**The mean nearest-neighbour distance of crystals of space group P3m1: a search for a wanted value**

Using UPET with PET-MAD-S 1.6, we calculate the mean nearest-neighbour distance of 9 crystals of space group P3m1 one at a time, until one reaches 2.6962 Å within 0.0400 Å. For every candidate the mean atomic mass is known in advance, as listed below.

| candidate | mean atomic mass (u) |
|---|---|
| WSiC2 | 59.0 |
| Al2In4Sb5P | 96.1 |
| CdHg2Te3 | 149.4 |
| Ga2SbN | 68.8 |
| B4PN3 | 14.5 |
| GaIn2BiP2 | 95.0 |
| Ca2PCl | 36.6 |
| Cd3TeSe2 | 103.8 |
| TiNbN2 | 42.2 |

The choice is guided by what earlier results show for crystals of space group P3m1. Within this group, a higher mean atomic mass mostly comes with a larger mean nearest-neighbour distance.

1. The first candidate is GaIn2BiP2, and its mean nearest-neighbour distance comes out as 2.5180 Å.
2. The result is below the target. We therefore choose a candidate with a higher mean atomic mass, namely Cd3TeSe2 at 103.8 u, and obtain 2.6827 Å.

Since this falls within the tolerance, this crystal is the answer, found after two runs.